# Finding the strain along [001] under uniaxial stress that gives BaHf2PbO6 (Pmm2) a chosen density

We want to know at which strain along [001] under uniaxial stress the density of BaHf2PbO6 (Pmm2) reaches 8.88 g/cm³, within 0.01 g/cm³. We answer this with PBE calculations in SIESTA. Runs are available at 0, +0.8, +1.6 and +2.4 % and at no other settings.

The first run, at +0.8 %, gives 8.95 g/cm³. The value obtained so far is too high. Since stretching a crystal usually lowers its density, the next run uses +2.4 %, which gives 8.87 g/cm³. The result is close enough to the target of 8.88 g/cm³, and no further runs are needed.